### Which of the films that contain arsenic reaches a given surface energy

This part of the data set asks which of 9 films that contain arsenic has a surface energy of 1.053 J/m², within 0.020 J/m². The surface energy is calculated for one candidate at a time with PBEsol in CP2K.

Listed below is the mean nearest-neighbour distance for each candidate, known from calculations carried out earlier.

| candidate | crystal structure | film | mean nearest-neighbour distance (Å) |
|---|---|---|---|
| AlIn2As2P(010) | Imm2 | 18.7 Å | 2.50 |
| CdGeAs2(110) | I-42d | 8.4 Å | 2.49 |
| AlAs(001) | rock salt | 13.1 Å | 2.60 |
| Hg2As3I(001) | C2/c | 16.6 Å | 2.60 |
| GaIn2SbAs2(100) | Imm2 | 8.8 Å | 2.57 |
| Al2GaAs2P(11-20) | P3m1 | 4.0 Å | 2.37 |
| CoNiAs2(001) | Pnnm | 5.4 Å | 2.31 |
| BaFe2As2(101) | I4/mmm | 3.7 Å | 2.54 |
| In6SbAs5(010) | Cm | 13.1 Å | 2.66 |

Within films that contain arsenic, previous results show an opposite trend between the two properties: as the mean nearest-neighbour distance increases, the surface energy mostly decreases. The next candidate is chosen with this in mind. The first candidate is In6SbAs5(010), and its surface energy comes out as 0.534 J/m². Too low, so the next choice is CdGeAs2(110), whose mean nearest-neighbour distance is smaller (2.49 Å). The result is 0.549 J/m². That is below the target. The next candidate therefore has a smaller mean nearest-neighbour distance: CoNiAs2(001), at 2.31 Å, which gives 1.496 J/m². A linear estimate from the last two results places the target near a mean nearest-neighbour distance of 2.39 Å. The closest remaining candidate is Al2GaAs2P(11-20), at 2.37 Å. It gives 0.663 J/m². This search did not find a matching crystal in four runs. Its results, read together with the search rule, place the wanted mean nearest-neighbour distance between 2.31 Å and 2.37 Å. No untried candidate has a mean nearest-neighbour distance within those bounds. The closest value obtained was 0.663 J/m², for Al2GaAs2P(11-20).